### Locating a given bulk modulus among crystals that contain aluminium

The question considered is which of 10 crystals that contain aluminium reaches a bulk modulus of 45.30 GPa, with a tolerance of 5.00 GPa. The bulk modulus is computed candidate by candidate, with PBE in the unnamed code.

Earlier calculations give the following values of formation energy for the candidates.

| candidate | structure | formation energy (eV/atom) |
|---|---|---|
| HfNbAlC | P-3m1 | -0.64 |
| Al2GaAs2P | Cm | -0.48 |
| Al2GaAs3 | Imm2 | -0.44 |
| Y2AlIn5 | I4/mmm | -0.40 |
| AlGa3Co4 | Im-3m | -0.34 |
| AlInSbP | R3m | -0.24 |
| ScAl2GaIn2N6 | Cm | -0.70 |
| YSc3Al2N6 | C2 | -1.47 |
| AlGa4Sb5 | I-4m2 | -0.16 |
| Al2CoRu | P4/mmm | -0.61 |

The search draws on a tendency seen in earlier results for crystals that contain aluminium, where those with a higher formation energy mostly have a lower bulk modulus.

For YSc3Al2N6, the first crystal calculated, the bulk modulus is 162.96 GPa. The value is above the target. Next comes a crystal with a higher formation energy: ScAl2GaIn2N6, at -0.70 eV/atom. Its result is 152.06 GPa. As the result exceeds the target, the next candidate should have a higher formation energy. AlGa4Sb5, with -0.16 eV/atom, yields 45.23 GPa. The result is close enough to 45.30 GPa, so this is the crystal that was looked for. The search took three runs.